The task is to find the biaxial strain in the (0001) plane at which Si4PbC5 (R3m) has a density of 5.180 g/cm³, to within 0.020 g/cm³. Calculations with PBE, performed in VASP 6.6.1, provide the answer. Calculations can be carried out only at the following settings: -1.2, 0, +1.2 and +2.4 %.

We begin at 0 % and obtain 5.278 g/cm³. The value obtained so far is too high. Since stretching a crystal usually lowers its density, the next run uses +1.2 %, which gives 5.168 g/cm³. With this value the target of 5.180 g/cm³ is met within the tolerance, and the search is finished. If one interpolates between the runs, the value 5.180 g/cm³ itself corresponds to a setting of about +1.07 %.